# Search over biaxial strain in the (001) plane for a chosen strain normal to the plane of Ba3Ti2TaO9 (P4/mmm)

I want to know at which biaxial strain in the (001) plane the strain normal to the plane of Ba3Ti2TaO9 (P4/mmm) reaches 1.51 %, within 0.10 %. I answer this with PBEsol calculations in VASP. The available runs cover -2, -1, +1 and +2 % and nothing in between.

The first run, at -1 %, gives 0.70 %.

At this point the value was too low, and it is known that a crystal that is stretched in a plane usually gets thinner across it. Following that, I tried -2 %, which gave 1.46 %. This result meets the target within the tolerance, and two runs were enough.